Problem: for Ga4AsN3 (P3m1), which strain along [1-100] under uniaxial stress brings the density to 6.06 g/cm³ within 0.01 g/cm³? Each trial is an LDA calculation in VASP. The search is restricted to -3, -1.5, 0, +1.5 and +3 %, since no other settings can be run.

Start at −1.5 %: the result is 6.19 g/cm³.

Because stretching a crystal usually lowers its density, a result that is too high calls for +1.5 % next. It gives 6.10 g/cm³.

A linear estimate gives about +2.8 %. The nearest setting that can be run is +3 %. It gives 6.06 g/cm³.

Close enough to 6.06 g/cm³, within the tolerance. Done.